We want the volume per atom of Ge4SeS7 (P3m1) to come to 20.54 Å³, within 0.03 Å³, by changing the biaxial strain in the (0001) plane. Calculations with PBE+D3 in CP2K 2026.2 show when it does. The choice is limited to 0, +1, +2 and +3 %, the only settings at which runs can be made.

At 0 %, the first result is 20.37 Å³. The value is too low. Since stretching a crystal usually gives it more volume, the next setting to try is +2 %, which gives 20.77 Å³.

Draw a straight line through the last two results: it hits the target near +0.8 %. The nearest setting we can use is +1 %, and it gives 20.55 Å³. This meets the target within the tolerance, and the search ends.

All runs described so far are collected in the following table in the order of calculation.

| strain (%) | volume per atom (Å³) |
|---|---|
| 0 | 20.37 |
| 2 | 20.77 |
| 1 | 20.55 |